The pressure that gives WC (WC type) a chosen product of resistivity and mean free path

This entry finds the pressure at which the product of resistivity and mean free path of WC (WC type) reaches 27.64 ×10⁻¹⁶ Ω m², within 0.05 ×10⁻¹⁶ Ω m². Calculations with r2SCAN in the unnamed code supply each value. Only the settings 0, 2.5, 5 and 7.5 GPa are available for this search.

Starting at 7.5 GPa, the calculation gives 27.32 ×10⁻¹⁶ Ω m².

The first result, from a setting at the end of the range, lies below the target. The remaining settings all lie on one side, and the search picks 2.5 GPa from them. This run returns 28.02 ×10⁻¹⁶ Ω m².

The last two runs, joined by a straight line, point to about 5.2 GPa. The search takes 5 GPa, the nearest available, and obtains 27.67 ×10⁻¹⁶ Ω m².

With this result inside the tolerance, the search concludes after three runs.